**Searching crystals that contain cadmium for a target effective electron mass**

Among 11 crystals that contain cadmium, one with an effective electron mass of 0.093 mₑ is sought, within 0.010 mₑ. The candidates are calculated one by one with PBEsol in VASP.

The table below lists the band gap of each candidate. These values come from earlier calculations.

```
candidate,band gap (eV)
MgCdTe2 (P-4m2),1.423
Mg2BeCd2HgS6 (Pm),1.580
Cd2Ge2AsP3 (C2),0.525
Mg4CdO5 (I-4m2),1.810
Mg4ZnCdO6 (Pm),2.408
ZnAl4CdO8 (Cm),1.984
K2CdCl4 (I4/mmm),3.222
Zn2Cd4Se3S3 (P3m1),0.645
ZnGa2In2CdO8 (Pm),0.859
ZnAl3GaCdO8 (R3m),2.816
Zn3CdSe2S2 (R3m),1.207
```

Among crystals that contain cadmium, a larger band gap usually goes with a larger effective electron mass. The search uses this to pick the next candidate. Candidate one is Mg2BeCd2HgS6. Its calculated effective electron mass is 0.194 mₑ. This is too high. So a crystal with a smaller band gap is next: Zn2Cd4Se3S3, with 0.645 eV. It gives 0.092 mₑ. The target is met by Zn2Cd4Se3S3, with 0.092 mₑ, after two runs.